## The net spin moment per atom of films that contain lithium and the search for a target value

The question is which of 13 films that contain lithium reaches a net spin moment per atom of 0.880 μB, to within 0.050 μB. Each candidate is calculated in turn using PBEsol in the unnamed code. For each candidate, the mean nearest-neighbour distance was already available from earlier calculations:

```
candidate,crystal structure,film,mean nearest-neighbour distance (Å)
LiMnPd2(110),Heusler,6.4 Å,2.555
Li3Gd2Ag5(110),–,"11 Å, Gd at the surface",2.816
Li4VFeO4F2(100),–,"9 Å, Fe at the surface",1.913
Li10V3Cr2Al5O20(100),–,"10 Å, Cr at the surface",1.853
Li4VMnO4F2(100),–,"9 Å, Mn at the surface",1.912
LiZn2Ru(100),–,"7 Å, Li at the surface",2.524
LiGdSe2(11-20),R-3m,8.1 Å,2.620
LiCu2F5(001),Cmcm,9.7 Å,1.880
Li4VNiO4F2(100),–,"9 Å, Ni at the surface",1.816
Na2LiNi3O6(001),P-1,6.2 Å,1.966
LiLaFe2Si2(100),–,"8 Å, Li at the surface",2.358
LiFe6Ge4(0001),R-3m,12.7 Å,2.429
Li10V3Al5Co2O20(100),–,"10 Å, Co at the surface",1.855
```

Among films that contain lithium, a larger mean nearest-neighbour distance has mostly come with a larger net spin moment per atom in earlier results. The search used this to decide which candidate to try.

The first calculation, for LiCu2F5(001), gives 0.250 μB. The value lies below the target. The next candidate, LiLaFe2Si2(100), has a larger mean nearest-neighbour distance of 2.358 Å and gives 0.509 μB. This is too low, so a crystal with a larger mean nearest-neighbour distance is next: LiGdSe2(11-20), whose mean nearest-neighbour distance is 2.620 Å. It gives 1.750 μB. From a straight line through the last two results, the target should lie at a mean nearest-neighbour distance of about 2.436 Å. LiFe6Ge4(0001), at 2.429 Å, is the nearest of those left and gives 0.913 μB. The result matches the target of 0.880 μB within the tolerance, so this crystal is the one sought.